The density of 10 crystals that contain nitrogen is calculated one by one with SevenNet-l3i5 in SevenNet 0.13.0 until one comes within 0.200 g/cm³ of 4.375 g/cm³.

The table below gives the known mean atomic mass of each candidate.

```
candidate,structure,mean atomic mass (u)
LaTiNO2,I2_12_12_1,46.6
AlIn2N3,R3,49.8
GaInP2N4O2,P1,33.5
Ge3Sn3N8,R-3m,49.0
YAlGaN3,P2_1,37.9
Ta5CrN6,P-31m,86.7
Zr4CN3,Cmmm,52.4
CrWN2,I4mm,66.0
TiMo3CN3,P3m1,48.7
Si2GeN4,I-42d,26.4
```

For crystals that contain nitrogen, earlier results indicate that the mean atomic mass and the density tend to rise together: a higher mean atomic mass mostly means a higher density. The choice of candidates follows this.

Starting with CrWN2, the calculation gives 10.065 g/cm³. The result lies above the target. The next candidate therefore has a lower mean atomic mass: GaInP2N4O2, at 33.5 u, which gives 4.328 g/cm³. This matches the target of 4.375 g/cm³, so the search stops with this crystal.